Pressure as a control on the mean nearest-neighbour distance of PbTiO3 (cubic perovskite)

Using MACE-MPA-0 in MACE, we searched for the pressure giving a mean nearest-neighbour distance of 2.110 Å for PbTiO3 (cubic perovskite), to within 0.002 Å. The search was limited to the settings for which runs were possible, namely 0, 3, 6 and 12 GPa.

Starting at 0 GPa, we obtained 2.152 Å. The value was too high. Since pressure usually brings the atoms closer together, the next run used 3 GPa, which gave 2.140 Å. Following a straight line through the previous two runs to about 10.5 GPa, we ran at the nearest setting, 12 GPa, and obtained 2.110 Å. This was within the tolerance, and the search ended after three runs.